Finding the biaxial strain in the (001) plane that gives MnNi6Pt5 (P4/mmm) its wanted mean nearest-neighbour distance

We ask at which biaxial strain in the (001) plane the mean nearest-neighbour distance of MnNi6Pt5 (P4/mmm) reaches 2.608 Å, within 0.001 Å, and answer this with calculations using PET-OMat-S in UPET. Only the settings -2, -1, 0, +1 and +2 % enter the calculations, so the answer must come from among them.

A first run at 0 % returns 2.606 Å.
This is too low, and a single run does not show which way to go, so a second run follows at +2 %. It gives 2.598 Å.
The last step goes the wrong way, so the next run lies on the other side, at -2 %, and gives 2.612 Å.
Drawing a straight line through the two latest results puts the target near -0.9 %. At -1 %, the closest setting on offer, the result is 2.609 Å.
This is within the tolerance of the target value, so the search ends.